### A search of crystals that contain gallium for a prescribed effective hole mass

The question is which of 11 crystals that contain gallium has an effective hole mass of 0.235 mₑ, within 0.020 mₑ. The effective hole mass is calculated for one candidate at a time with AM05 in VASP. The crystal structures had previously been relaxed with r2SCAN. Earlier calculations provide the minimum direct gap for all candidates. These values are collected below.

```
candidate,minimum direct gap (eV)
Ga2O3 (R-3c),3.04
AlGa2In2P5 (R3m),0.90
Ga2HgSe4 (I-4),0.98
GaAlN2 (Cm),2.99
YSc4GaN6 (Cm),0.36
GaInP2 (P3m1),0.64
Ga5AsP3N (Imm2),0.51
Ga2HgS4 (I-4),1.65
Ga2CdS4 (spinel),1.59
AlGa2As2P (P3m1),1.06
Al2GaB3N6 (P3m1),3.73
```

Among crystals that contain gallium, a larger minimum direct gap has mostly gone with a larger effective hole mass in earlier results, and the choice is made accordingly.

The first candidate is GaInP2, whose effective hole mass comes out as 0.195 mₑ. The value lies below the target. Choosing a larger minimum direct gap, the next candidate is AlGa2In2P5 at 0.90 eV, giving 0.218 mₑ. The crystal thus meets the target of 0.235 mₑ, and no further candidate is examined.